Which of 13 crystals of space group R3c has a minimum optical phonon frequency of 126.8 cm⁻¹, within 5.0 cm⁻¹? We calculate the minimum optical phonon frequency for one candidate at a time with PBE in VASP 6.6.1.

Earlier calculations provide the following values of the mean nearest-neighbour distance for the candidates.

| candidate | mean nearest-neighbour distance (Å) |
|---|---|
| ScAlO3 | 1.927 |
| AlGaO3 | 1.901 |
| HfZnO3 | 2.018 |
| LiNbS3 | 2.362 |
| MgPbO3 | 2.098 |
| ZrZnO3 | 2.027 |
| GaInO3 | 2.001 |
| CrFeO3 | 1.949 |
| ScGaO3 | 1.980 |
| ZnSiSe3 | 2.450 |
| ScInO3 | 2.095 |
| TaAgS3 | 2.364 |
| MgHfO3 | 2.044 |

Earlier results for crystals of space group R3c show that those with a larger mean nearest-neighbour distance mostly have a lower minimum optical phonon frequency. This guides the choice of the next candidate. We start with CrFeO3, which gives 172.7 cm⁻¹. This is too high, so the next candidate has a larger mean nearest-neighbour distance: ScInO3, at 2.095 Å. It gives 134.9 cm⁻¹. The last two results suggest, by a linear estimate, a mean nearest-neighbour distance of about 2.126 Å, so the next candidate is MgPbO3 (2.098 Å). Its result is 125.1 cm⁻¹. This crystal is the one the search looks for, so the search ends here.